# Band gap as the selection criterion among crystals of four elements

This search looked for a band gap of 2.47 eV, within 0.10 eV, among 10 crystals of four elements. The band gap was computed candidate by candidate with PBE in GPAW. Before these calculations, the structures were relaxed with PBEsol.

Known values of the mean atomic mass for the candidates were as follows.

| candidate | mean atomic mass (u) |
|---|---|
| GeBiSbTe4 (I-4m2) | 130.54 |
| RbTlAu2O4 (Amm2) | 93.47 |
| SrHfBi2Sb4 (P4/mmm) | 146.39 |
| In4SbAsP2 (I-42m) | 89.74 |
| Sr2BBrN2 (R-3m) | 48.99 |
| LuYH6O6 (P-6) | 26.14 |
| Ca2TiPtO6 (C2/m) | 41.91 |
| K2IBrO6 (Cm) | 38.10 |
| Sr2TiPbO6 (P4mm) | 52.63 |
| YTiCdSi2 (P3m1) | 61.07 |

For crystals of four elements, earlier results indicated that the band gap was mostly smaller when the mean atomic mass was higher. Candidates were picked on that basis.

First, YTiCdSi2 was calculated. Its band gap came out as 0.00 eV.

Too low. A lower mean atomic mass was sought, and LuYH6O6, at 26.14 u, gave 3.95 eV.

A linear estimate from the last two results placed the target near a mean atomic mass of 39.23 u. The closest candidate left was K2IBrO6, at 38.10 u, which gave 2.45 eV.

It matched 2.47 eV within the tolerance, which identified it as the crystal looked for. The search took three runs.